Selecting among crystals that contain fluorine by band gap

This section identifies which of 10 crystals that contain fluorine reaches a band gap of 3.71 eV to within 0.20 eV. Each candidate is calculated in turn with MS2 in VASP 6.6.1.

For each candidate, the volume per atom from earlier calculations is given below.

<table>
<tr><th>candidate</th><th>structure</th><th>volume per atom (Å³)</th></tr>
<tr><td>CdF2</td><td>fluorite</td><td>13.2</td></tr>
<tr><td>PbF2</td><td>fluorite</td><td>16.7</td></tr>
<tr><td>ZnF2</td><td>rutile</td><td>11.7</td></tr>
<tr><td>CsRbNa2Be2F8</td><td>P3</td><td>17.1</td></tr>
<tr><td>AgF</td><td>rock salt</td><td>14.8</td></tr>
<tr><td>CsCdF3</td><td>cubic perovskite</td><td>18.1</td></tr>
<tr><td>KNaNiF6</td><td>F-43m</td><td>13.4</td></tr>
<tr><td>SnF2</td><td>fluorite</td><td>16.1</td></tr>
<tr><td>SrF2</td><td>fluorite</td><td>16.3</td></tr>
<tr><td>Na2NiF6</td><td>Fm-3m</td><td>11.7</td></tr>
</table>

Earlier results for crystals that contain fluorine show that those with a larger volume per atom mostly have a larger band gap. This guides the choice of candidates.

For Na2NiF6, the first candidate, the band gap comes out as 2.69 eV.

To raise the result, we select CdF2, with a larger volume per atom of 13.2 Å³. Its value is 3.29 eV.

A straight line through the last two results puts the target at a volume per atom of about 14.2 Å³. Of the remaining candidates, AgF comes nearest (14.8 Å³), and it gives 0.00 eV.

The value for AgF lies further from the target than expected from the volume per atom. This shows that the volume per atom is not all that counts. The search proceeds. Being below the target, the result calls for a larger volume per atom. The next candidate, CsCdF3 at 18.1 Å³, gives 3.63 eV.

This matches the target of 3.71 eV, so the search ends with this crystal.